## Finding a wanted density of states near the Fermi level among crystals of space group Pnnm

The task is to find, among 15 crystals of space group Pnnm, a crystal whose density of states near the Fermi level is 0.269 states/eV per atom to within 0.010 states/eV per atom. I run PBEsol calculations in Quantum ESPRESSO 7.5 for one candidate after another.

From earlier calculations I already know the volume per atom of each candidate:

| candidate | volume per atom (Å³) |
|---|---|
| VS2 | 15.514 |
| CuS2 | 15.741 |
| FeB4 | 7.025 |
| ScTaO2 | 10.646 |
| MnS2 | 13.469 |
| NiAs2 | 16.059 |
| RhTe2 | 23.704 |
| CrB4 | 7.217 |
| FeSb2 | 19.327 |
| CuPtSn2 | 19.099 |
| PtGe2 | 17.380 |
| CoSb2 | 19.616 |
| MnO2 | 9.007 |
| CdAg3 | 17.307 |
| CrSb2 | 21.402 |

Within crystals of space group Pnnm, the earlier data show that a larger volume per atom usually means a higher density of states near the Fermi level. This guides which crystal I look at next. I begin the search with CoSb2 and obtain a density of states near the Fermi level of 0.311 states/eV per atom. The result lies above the target. Next I take PtGe2, with a smaller volume per atom of 17.380 Å³, and obtain 0.367 states/eV per atom. For PtGe2 the result went against the rule of thumb and away from the target. This tells me that more than the volume per atom matters, and I go on with the search. Since the value is too high, I choose a crystal with a smaller volume per atom, namely MnS2 at 13.469 Å³. Its result is 0.274 states/eV per atom. This candidate is the one I wanted, found after three runs.